To find out at which pressure the lattice parameter a of In2Te3 (R-3m) equals 4.3586 Å within 0.0030 Å, a series of rVV10 runs was made in the unnamed plane-wave code. We only have calculations at 0, 0.5, 1 and 2 GPa, so those are the settings to choose from.

The search begins at 0 GPa, with a result of 4.3871 Å. The value so far is too high. Since pressure usually shortens the lattice parameters, the next setting to try is 1 GPa, which gives 4.3576 Å. With 4.3576 Å at 1 GPa, the target of 4.3586 Å is met after two runs.